Calculations with PBEsol in SIESTA 5.4.2 were used to establish the pressure at which MgCdHF3 (Cmcm) attained a density of 4.875 g/cm³, with a tolerance of 0.030 g/cm³. The grid of settings comprised 0, 3, 6, 9 and 12 GPa only.

The initial setting was 9 GPa, giving 4.736 g/cm³. The run so far had given a value that was too low. The next setting, 12 GPa, was taken on the side indicated because pressure raises the density. It yielded 4.868 g/cm³. This agreed with the target of 4.875 g/cm³ within the tolerance, and no more runs were needed after two runs.